Which thickness of a film with (11-20) faces gives SrPdP (P6_3/mmc) a work function of 3.12 eV? The tolerance is 0.02 eV. Runs with r2SCAN in VASP 6.6.1 settle this. Runs are available only at the following settings: 4.1, 6.1, 8.2 and 10.2 Å.

A first calculation at 8.2 Å yields 3.52 eV.

The value is too high. One run gives no direction. The second run, at 6.1 Å, yields 3.24 eV.

The value moved toward the target without reaching it. The next setting is 4.1 Å. It yields 3.12 eV.

The result matches the target of 3.12 eV within the tolerance. The search stops after three runs.